Suppose an electron affinity of 2.5 eV is required, within 0.2 eV. Which of 14 films with (111) faces provides it? We calculate candidates one at a time, using GPAW with LDA. The band gap of each candidate is known from earlier calculations and is listed in the table below.

| candidate | crystal structure | film | band gap (eV) |
|---|---|---|---|
| SnF2(111) | fluorite | 16.7 Å | 3.0 |
| K2S(111) | antifluorite | 16.6 Å | 2.2 |
| Cs2GeCl6(111) | Fm-3m | 17.1 Å | 2.0 |
| Si(111) | diamond | 12.6 Å, H-capped | 0.8 |
| CsLiGeCl6(111) | – | 11 Å, Li at the surface | 1.7 |
| Ge(111) | diamond | 19.5 Å, H-capped | 0.2 |
| Cs2SnCl6(111) | Fm-3m | 11.5 Å | 2.6 |
| CsAgGeCl6(111) | – | 11 Å, Ag at the surface | 1.4 |
| Ag6SO2(111) | – | 8 Å, S at the surface | 1.0 |
| CaF2(111) | fluorite | 9.2 Å | 6.9 |
| C(111) | diamond | 10.3 Å, H-capped | 2.8 |
| Ag6SeO2(111) | – | 8 Å, Se at the surface | 1.0 |
| K2Se(111) | antifluorite | 17.2 Å | 2.0 |
| Cs2TeCl6(111) | Fm-3m | 17.4 Å | 2.4 |

Among films with (111) faces, earlier results show that the electron affinity is mostly smaller where the band gap is larger. This rule guides the search.

For Cs2GeCl6(111), the first candidate, the result is 4.7 eV. To bring the value down, SnF2(111) is calculated (band gap 3.0 eV, larger): 2.6 eV. That result matches the target of 2.5 eV, and the search stops after two runs.